Selection among crystals with the rock-salt structure by lattice parameter a

The question is which of 12 crystals with the rock-salt structure has a lattice parameter a of 5.4898 Å, within 0.0500 Å. The lattice parameter a is calculated for one candidate at a time with MACE-MPA-0 in MACE.

The mean atomic mass of each candidate is already known. The table lists it.

```
candidate  mean atomic mass (u)
TiP                       39.42
GdN                       85.63
NiBi                     133.84
PtSi                     111.58
LaTe                     133.25
PdBi                     157.70
TaAs                     127.94
SnSb                     120.23
LiCl                      21.20
CaSe                      59.52
AgTe                     117.73
PdO                       61.21
```

The choice of candidate follows a rule for crystals with the rock-salt structure. In earlier results, a higher mean atomic mass mostly came with a larger lattice parameter a.

The search starts with PdBi. The result is 5.7203 Å. The value is too high. The search moves to a lower mean atomic mass. For NiBi, with 133.84 u, the result is 5.4691 Å. With this result the search is complete after two runs. This crystal is the answer.